The task is to find, among 14 crystals that contain strontium, a crystal whose maximum zone-centre phonon frequency without LO shift is 572.6 cm⁻¹ within 20.0 cm⁻¹. Each candidate is computed in turn with SevenNet-l3i5 in SevenNet. From earlier calculations we already have the bulk modulus for every candidate:

| candidate | bulk modulus (GPa) |
|---|---|
| Sr2Sc2As2C (P-6m2) | 62 |
| Sr2Cd5Ni5 (P-6m2) | 62 |
| SrNb2PbO6 (P4/mmm) | 162 |
| Sr2PtSO6 (C2/m) | 73 |
| SrHf2SnO6 (P4/mmm) | 164 |
| BaSr2Ru3O9 (Cmmm) | 164 |
| Sr2CaF6 (Immm) | 74 |
| SrHf2CdO6 (Fm-3m) | 166 |
| SrTiGaIr (F-43m) | 120 |
| SrZn2Ga2 (P4/nmm) | 50 |
| SrPbF4 (R-3m) | 66 |
| SrCaHf2O6 (Imm2) | 159 |
| Sr3NbAlO7 (I4mm) | 108 |
| Sr2PtSeO6 (C2/m) | 58 |

Here we rely on earlier results for crystals that contain strontium, in which a higher bulk modulus mostly goes together with a higher maximum zone-centre phonon frequency without LO shift.

The first candidate is Sr2Cd5Ni5, whose maximum zone-centre phonon frequency without LO shift comes out as 299.9 cm⁻¹.

As the value falls short of the target, the next candidate should have a higher bulk modulus. This is SrTiGaIr, at 120 GPa, which gives 229.7 cm⁻¹.

Contrary to expectation, SrTiGaIr takes us further from the target, a sign that bulk modulus is not all that counts. We continue searching. As the value falls short of the target, the next candidate should have a higher bulk modulus. This is SrHf2CdO6, at 166 GPa, which gives 864.2 cm⁻¹.

To bring the result down, the search picks a crystal with a lower bulk modulus: SrNb2PbO6 (162 GPa). It gives 561.1 cm⁻¹.

Here we have found the crystal in question, and no further run is needed.